At which biaxial strain in the (110) plane does the density of LaCuSeO (P4/nmm) reach 7.09 g/cm³, within 0.01 g/cm³? This section answers the question with PBEsol calculations in VASP. You may choose only among -1.5, -1, -0.5 and 0 %, since no other settings can be run.

We start at -1 %. This gives 7.17 g/cm³.

At this point the value is too high. It is known that stretching a crystal usually lowers its density, so the search moves to 0 %. The result there is 7.08 g/cm³. This meets the tolerance, and the search finishes.